This search covers 14 crystals that contain lead. The target volume per atom is 29.022 Å³, with a tolerance of 0.800 Å³. One candidate at a time is calculated with PBEsol, using VASP. The table below lists the mean atomic mass of each candidate. These values are already known.

| candidate | structure | mean atomic mass (u) |
|---|---|---|
| SiGe2PbO8 | Cmmm | 42 |
| CaPb2O5 | C2/c | 67 |
| TiSnPb2O6 | I4/m | 68 |
| SrZrOsPbO6 | I-4 | 67 |
| Si2GePb3N8 | Pm | 62 |
| SrPbSe2 | P4/mmm | 113 |
| SiGePb2O8 | I-4 | 54 |
| Fe3GePb2 | P-6m2 | 109 |
| PtSiPb | half-Heusler | 143 |
| Nb4Co4SnPb3 | P-43m | 112 |
| Cd2SnPb5Te6Se2 | Fmmm | 144 |
| PbTiO3 | P2_1/m | 61 |
| Pb5SeS4 | I-4m2 | 124 |
| ZnSnPbSe4 | I-4 | 101 |

Within crystals that contain lead, crystals with a higher mean atomic mass mostly show a larger volume per atom. This comes from earlier results. It guides which candidate we try.

We start with SiGePb2O8. The calculation gives 11.002 Å³. This result is too low. A crystal with a higher mean atomic mass is tried next. That is SrPbSe2, with a mean atomic mass of 113 u. It gives 29.232 Å³. This crystal meets the target within the tolerance. No further candidates are needed.